The target is an electron affinity of 3.7 eV for AlBN2 (R3m), with a tolerance of 0.1 eV. The setting varied is the thickness of a film with (11-20) faces. Each run uses sX-LDA in VASP 6.6.1. Atomic positions and cells were relaxed beforehand with HSE06. Calculations are available only at 4.3, 5.7, 7.1 and 8.5 Å.

The first run is at 8.5 Å. It gives 2.5 eV. The first run used an extreme setting. Its value was too low. Only settings on one side remain. The next run uses 7.1 Å. It gives 2.6 eV. The value moved toward the target but did not reach it. A run further on, at 5.7 Å, gives 2.7 eV. The last step went the right way but not far enough. The next run is at 4.3 Å, further on. It gives 3.6 eV. This is within the tolerance. The search ends here.